# The strain along [001] under uniaxial stress at which Hf3MoN2 (Amm2) reaches a given volume per atom

The question here is what strain along [001] under uniaxial stress brings the volume per atom of Hf3MoN2 (Amm2) to 14.726 Å³, within 0.010 Å³. Runs with PET-OMat-S in UPET 0.3.1 are used to find it. The settings covered by the runs are 0, +1.2, +2.4 and +3.6 %. No other settings can be checked with this data.

At 0 %, the first calculation gives 14.625 Å³. At this point the value is too low. The search continues on the side given by the fact that stretching a crystal usually gives it more volume, which leads to +2.4 % and a result of 14.766 Å³. A straight line through the last two runs reaches the target at about +1.7 %. The nearest available setting is +1.2 %, which gives 14.703 Å³. The search ends without a match. Of the available settings, +1.2 % and +2.4 % are neighbours, and their results fall on either side of 14.726 Å³. Neither lies within the tolerance. The nearer one is +1.2 %, at 14.703 Å³. Interpolating linearly between them gives about +1.6 % for the target.